This search aims to find which of 10 crystals that contain phosphorus reaches a band gap of 1.143 eV, to within 0.060 eV. The calculations use LDA in Elk, one crystal after another. Before these calculations, the crystal structures had been relaxed with a different method, PBE.

Each candidate comes with a known mean atomic mass, collected in the table below.

| candidate | structure | mean atomic mass (u) |
|---|---|---|
| BP | wurtzite | 21 |
| AlGa5P6 | P3m1 | 47 |
| InP | wurtzite | 73 |
| TaNbP2 | P4/mmm | 84 |
| GaInAsP | Pmm2 | 73 |
| In2PN | P-4m2 | 69 |
| AlP | wurtzite | 29 |
| In3As2P | P3m1 | 88 |
| GaP | wurtzite | 50 |
| GaMo4P2C | P-3m1 | 66 |

In earlier calculations on crystals that contain phosphorus, a higher mean atomic mass has mostly been accompanied by a smaller band gap, which gives the search a sensible direction. To start with, InP is calculated and gives 0.270 eV. That is too low, so the next candidate should have a lower mean atomic mass: GaP, with 50 u. It gives 1.114 eV. With that, the target of 1.143 eV is met within the tolerance, and the search has found its crystal after two runs.